Calculations with PBE in VASP, carried out for one candidate at a time, are used to find which of 13 crystals of space group Immm has a volume per atom of 8.9 Å³ within 0.6 Å³.

The candidates and their previously known mean atomic mass are as follows.

```
candidate      mean atomic mass (u)
Ti6Al16Fe7                    38.27
La3Sn2N3O4                    63.35
Mg2ZnS3                       35.03
Tb2HoNi4Ge4                   91.64
GaSb                          95.74
ScTiB4                        22.68
Ba3MnAg10                    110.40
ZrHf2Si4SnO16                 38.97
TiTaSi2                       71.25
Zr3Cr3Si5Sn                   57.40
TaNb2N3                       68.13
Cs2ZrAsP                      92.59
Cr2Al3Ag10                    84.24
```

Among crystals of space group Immm, a higher mean atomic mass has in earlier results mostly gone together with a larger volume per atom, and the selection follows this relation.

For the first candidate, Zr3Cr3Si5Sn, the calculation gives 15.7 Å³. The value lies above the target. The search therefore moves to Mg2ZnS3, with a lower mean atomic mass of 35.03 u, and obtains 17.5 Å³. The calculation for Mg2ZnS3 contradicts the rule of thumb, moving the result away from the target. Other factors besides the mean atomic mass play a role, and the search continues. As the result exceeds the target, the next candidate has a lower mean atomic mass. This is ScTiB4, at 22.68 u, which gives 9.3 Å³. This crystal is therefore the one sought, and the search ends.